Worked exercise: finding the share of O replaced by S that gives Zr2HfTiO8 (C222) a chosen volume per atom

We want the share of O replaced by S at which Zr2HfTiO8 (C222) has a volume per atom of 17.7 Å³. A deviation of up to 0.4 Å³ is acceptable. The calculations use PBEsol in VASP. Runs are possible only at the settings 0, 12.5, 50, 75 and 100 %.

Start with a run at 0 %. This gives 13.4 Å³. A first result below the target at the outermost setting leaves only one direction open. The search therefore turns to 12.5 % and finds 14.6 Å³. From the last two points, a straight line predicts the target at roughly 45 %. We choose 50 %, which is closest. The result is 17.6 Å³. This lies within the tolerance, so we are done.